We had 11 crystals of space group C2 and wanted one with a Debye temperature of 200 K, give or take 4 K. Each candidate took its own SevenNet-l3i5+D3(BJ) calculation in SevenNet 0.13.0, one after the other. From earlier calculations we already had the mean nearest-neighbour distance of each candidate, listed below.

```
candidate,mean nearest-neighbour distance (Å)
ZnCu2SnSeS3,2.32
Li2Ga2Se3S,2.36
Si2SnO6,1.67
Ti2GeO6,1.78
AuAsP2S7,2.08
Si2GePbO8,1.69
TiGe2O6,1.76
Sc2TaNbGe4O16,1.84
SnSiO4,1.77
In3As2P,2.59
Ge2SnO6,1.78
```

The choice was guided by earlier results for crystals of space group C2, where those with a larger mean nearest-neighbour distance mostly had a lower Debye temperature.

1. The first candidate was Ti2GeO6, and its Debye temperature came out as 263 K.
2. Since the result was above the target, we moved to a larger mean nearest-neighbour distance and took AuAsP2S7 (2.08 Å), which gave 200 K.

This was the crystal we wanted, so we stopped there.